The search covers 10 crystals that contain zinc, with a target formation energy of -0.229 eV/atom and a tolerance of 0.040 eV/atom. Calculations are made with r2SCAN in the unnamed code, one candidate at a time. Values of mean nearest-neighbour distance already calculated for the candidates are collected in the following table.

```
candidate	mean nearest-neighbour distance (Å)
ZnHg2Te3 (I2_12_12_1)	2.79
HfZn3AlGa2 (C2/c)	2.75
Zn2Cd2GePbO8 (Pmm2)	2.00
ZnCu2SiSe4 (I-4)	2.35
TiZn (CsCl type)	2.70
Mg2Zn2TeS3 (P3m1)	2.43
Zn3Ge2As2O2 (I4/mmm)	2.34
Zn2HgSe3 (I2_12_12_1)	2.53
Zn3GeO4 (P4/mmm)	2.10
SrZn3Ga (I4mm)	2.72
```

In choosing among the candidates, use is made of the observation that, for crystals that contain zinc, a larger mean nearest-neighbour distance mostly goes with a higher formation energy.

For Mg2Zn2TeS3, the first candidate, the formation energy comes out as -1.090 eV/atom. Too low. A larger mean nearest-neighbour distance is chosen next, that of ZnHg2Te3 (2.79 Å), which yields -0.206 eV/atom. The crystal sought is thus identified after two runs.